## The density of crystals that contain antimony and a search for a chosen value

Among 11 crystals that contain antimony, I searched for the one whose density is 10.7 g/cm³, with a tolerance of 0.1 g/cm³. I calculated the density for each candidate in turn using LDA in GPAW. I started from the known mean atomic mass of the candidates, listed below.

| candidate | mean atomic mass (u) |
|---|---|
| AlGa2Sb3 (I-4m2) | 88.6 |
| GeSb2S4 (I-4m2) | 63.5 |
| Ca2Mg3CdSb4 (Cm) | 75.3 |
| Ga4Sb3As (P-43m) | 89.9 |
| YNiSb (half-Heusler) | 89.8 |
| Al3Ga5Sb4As4 (Cm) | 76.0 |
| GaSbAs2 (R3m) | 85.3 |
| Sc4NiPd3Sb4 (P-43m) | 87.1 |
| Al3GaSb3As (R3m) | 73.9 |
| AgAuSb2 (Cmmm) | 137.1 |
| Al5BSb6 (P3m1) | 73.0 |

For crystals that contain antimony, earlier results suggest that the density is mostly higher when the mean atomic mass is higher. I used this rule to pick candidates.

1. I started with YNiSb, which gave 7.5 g/cm³.
2. To bring the result up, I went to AgAuSb2, which has a higher mean atomic mass (137.1 u). Its result was 10.7 g/cm³.

This crystal is the one I was looking for, so the search ended there.